Al3In3As2P4 (Cm): the share of P replaced by Sb at which a target lattice parameter c is reached

Sought is the share of P replaced by Sb at which Al3In3As2P4 (Cm) has a lattice parameter c of 9.9306 Å (within 0.0300 Å). Calculations with MACE-MPA-0+D3(BJ) in MACE 0.3.16 are used for this. Runs may be carried out at 0, 25, 50, 75 and 100 %, and at no other settings.

A starting run at 100 % yields 10.4119 Å.
Too high a value was returned by the first run, made at an extreme setting. This left settings on a single side, of which 50 % was taken next. It gave 9.9175 Å.
This result is accepted, as it falls within the tolerance of the target. The search required two runs.